### The pressure at which K3MoF6 (Fm-3m) reaches a target density

For K3MoF6 (Fm-3m), we search for the pressure that gives a density of 3.330 g/cm³, within 0.040 g/cm³, using PBEsol as implemented in Quantum ESPRESSO. We compute this quantity only at 0, 5, 10 and 15 GPa.

The first run, at 0 GPa, gives 3.007 g/cm³. The value so far is too low. Since pressure raises the density, the next run uses 10 GPa, which gives 3.546 g/cm³.

The straight line through the two most recent points crosses the target at roughly 6.0 GPa. Running at 5 GPa, as close as the settings allow, gives 3.322 g/cm³. With this value inside the tolerance around the target of 3.330 g/cm³, the search concludes.